Using VASP and PBE, the minimum direct gap of 11 films with (001) faces is calculated candidate by candidate until one reaches 3.12 eV within 0.10 eV.

For each candidate, the mean nearest-neighbour distance from earlier calculations is listed here.

| candidate | crystal structure | film | mean nearest-neighbour distance (Å) |
|---|---|---|---|
| PbCO3(001) | Pnma | 8.6 Å | 1.5450 |
| SnSe2(001) | Fd-3m | 8.3 Å | 2.6839 |
| MgZnO2(001) | I4_1/amd | 8.6 Å | 2.1221 |
| LuTaO4(001) | P2/c | 7.9 Å | 1.9479 |
| TeO2(001) | P2_12_12_1 | 13.2 Å | 1.8890 |
| MgF2(001) | rutile | 4.6 Å | 1.9082 |
| SnO2(001) | Pa-3 | 7.8 Å | 2.0384 |
| TiO2(001) | Pnma | 13.6 Å | 1.8551 |
| MgSiO3(001) | – | 7 Å, O at the surface | 1.8222 |
| LaInO3(001) | Pnma | 11.5 Å | 2.2127 |
| AgCl(001) | rock salt | 14.0 Å | 2.7790 |

For films with (001) faces, a larger mean nearest-neighbour distance mostly goes with a smaller minimum direct gap, as earlier results show. We use this to choose.

Starting with LaInO3(001), the calculation gives a minimum direct gap of 2.06 eV. Too low, then. Next is LuTaO4(001), whose mean nearest-neighbour distance of 1.9479 Å is smaller, and it yields 3.19 eV. Here we have found the crystal in question, and no further run is needed.